Using CP2K 2026.2 with LDA, the maximum atomic spin moment is calculated for candidates from 8 crystals that contain molybdenum, one at a time, until one reaches 1.98 μB within 0.10 μB. Each structure had already been relaxed with PBE, and these calculations were performed on the resulting geometries. The candidates and their density of states near the Fermi level, as obtained in earlier calculations, are tabulated below.

```
candidate	structure	DOS within 0.2 eV of the Fermi level (states/eV per atom)
LaMnTlMoO6	F-43m	0.35
CrMoB4	Immm	0.68
Fe3Mo3Sn2	P-6m2	0.51
CrMoC2	R-3m	0.52
FeCoMo4B4	P4/m	0.60
MoO2	P4_2/mnm	1.21
MoSnO4	Cmmm	0.39
Cs2ZnMoF6	Fm-3m	0.76
```

For crystals that contain molybdenum, previous results indicate that the maximum atomic spin moment is mostly smaller where the density of states near the Fermi level is higher, and the search makes use of this. The search starts with Fe3Mo3Sn2, which gives 2.57 μB. With the value above the target, a candidate with a higher density of states near the Fermi level is needed, and FeCoMo4B4 (0.60 states/eV per atom) gives 2.02 μB. The result is within tolerance of the target, which identifies this as the crystal sought.